Matching a wanted volume per atom among crystals of space group P-4m2

We have 14 crystals of space group P-4m2 and want one with a volume per atom of 25.060 Å³, allowing 0.800 Å³. Calculations with SevenNet-l3i5+D3(BJ) in SevenNet are made for one candidate at a time. For every candidate the mean atomic mass is known beforehand, and we list it below.

| candidate | mean atomic mass (u) |
|---|---|
| ZnCdSe2 | 84 |
| LaNbO4 | 49 |
| ScInN2 | 47 |
| MgCdO2 | 42 |
| YNbO4 | 41 |
| Y2AlInN4 | 47 |
| GaInSb2 | 107 |
| SiPbS4 | 61 |
| MgHgBr4 | 91 |
| HfSnO4 | 60 |
| In2AsP | 84 |
| AlInAs2 | 73 |
| GaAlAs2 | 62 |
| SiGeS4 | 38 |

Earlier results for crystals of space group P-4m2 show that those with a higher mean atomic mass mostly have a larger volume per atom. We use this to guide the choice. Starting with YNbO4, we obtain 11.492 Å³. We fall short of the target, so the next candidate is ZnCdSe2, with a higher mean atomic mass of 84 u. Its result is 25.590 Å³. This is the crystal we were looking for, and the search ends here after two runs.